The pressure at which SiC (zinc blende) attains a Poisson's ratio of 0.1699, within 0.0030, is sought through calculations with PBEsol in Quantum ESPRESSO 7.5. The computed data cover only the settings 0, 5, 10 and 20 GPa.

The first run, at 5 GPa, gives 0.1844. The value is too high, and one run does not show which way to go, so 20 GPa is tried next: 0.2220. By a straight line through the two latest runs, the target lies at about -0.8 GPa, so 0 GPa is next, giving 0.1688. The result matches the target of 0.1699 within the tolerance, so the search ends after three runs.

The following table lists all runs in chronological order.

```
pressure (GPa)  Poisson's ratio
5                        0.1844
20                       0.2220
0                        0.1688
```